PBEsol calculations in SIESTA are used to find the biaxial strain in the (110) plane that gives CoN (zinc blende) a density of 6.575 g/cm³. A result within 0.008 g/cm³ counts as a match. The settings that can be computed are -2, -1, 0, +1 and +2 %.

First run: 6.485 g/cm³ at +1 %. The value so far is too low. It is known that stretching a crystal usually lowers its density. The next setting is therefore -1 %. It gives 6.570 g/cm³. This is within the tolerance of the target. The search ends.